The formation energy of 14 crystals that contain ruthenium is calculated one candidate after another with PBEsol in VASP 6.6.1, until one is within 0.10 eV/atom of 0.51 eV/atom. For each candidate, the mean nearest-neighbour distance is already known from earlier calculations and is shown in the table.

| candidate | structure | mean nearest-neighbour distance (Å) |
|---|---|---|
| Al2CoRu | P4/mmm | 2.505 |
| Ru4SiC3 | R3 | 2.030 |
| LaGaRu | P4/nmm | 2.686 |
| Co4NiRuGe4 | P4/mmm | 2.456 |
| AgRu | R-3m | 2.709 |
| Ni2Ir3Ru | P3m1 | 2.547 |
| Co2PtRuSi8 | P2/m | 2.307 |
| BaYCuRuO5 | P4mm | 2.092 |
| AgRu | CsCl type | 2.686 |
| PdRu5SiGe2 | Amm2 | 2.410 |
| IrRu5 | P-6m2 | 2.626 |
| Sc2RuBiO6 | R3 | 2.063 |
| Ru2Sn3 | P-4c2 | 2.582 |
| LaFe2RuO6 | R3 | 1.981 |

Among crystals that contain ruthenium, a larger mean nearest-neighbour distance has mostly gone together with a higher formation energy in earlier results, and the choice was made accordingly.

LaFe2RuO6 is calculated first. Its formation energy is -1.71 eV/atom.

The result is too low, so a crystal with a larger mean nearest-neighbour distance is chosen next: IrRu5, with 2.626 Å. It gives -0.02 eV/atom.

Because the result is too low, AgRu (R-3m) is calculated next, as its mean nearest-neighbour distance of 2.709 Å is larger. It gives 0.56 eV/atom.

The search ends here, as this crystal fits the target. In total, three runs were made.